The target was an ionisation energy of 6.529 eV, within 0.100 eV, among 12 films that contain oxygen. Each candidate was calculated separately with PBEsol in GPAW 26.7.0.

Earlier calculations had already given the mean nearest-neighbour distance of every candidate. These values were as follows.

| candidate | crystal structure | film | mean nearest-neighbour distance (Å) |
|---|---|---|---|
| ZnSiO3(11-20) | R3m | 6.3 Å | 1.74 |
| HfSiO4(100) | P-42_1m | 4.5 Å | 1.70 |
| TaAgO3(11-20) | R-3c | 11.0 Å | 1.99 |
| Pb2O3(010) | Cmcm | 16.6 Å | 2.23 |
| Ge2N2O(010) | Cmc2_1 | 11.6 Å | 1.79 |
| Sr2PdO3(001) | Immm | 6.4 Å | 2.20 |
| Zn3CdO4(11-20) | P3m1 | 8.2 Å | 1.95 |
| SiO2(100) | I4_1/amd | 5.3 Å | 1.70 |
| SrCaTi2O6(100) | I-42m | 5.4 Å | 1.95 |
| Nb2SeCO2(100) | P2_1 | 10.9 Å | 2.02 |
| SiGeO4(010) | Pmn2_1 | 8.7 Å | 1.80 |
| SiGeN2O(100) | P2_1 | 14.4 Å | 1.70 |

The choice of candidates followed earlier results for films that contain oxygen, in which a larger mean nearest-neighbour distance mostly came with a lower ionisation energy. The search started with SiGeO4(010), for which the result was 8.440 eV. A result that high called for a larger mean nearest-neighbour distance. The next candidate, Nb2SeCO2(100), with a mean nearest-neighbour distance of 2.02 Å, gave 6.454 eV. This was the crystal that had been looked for, and the search ended.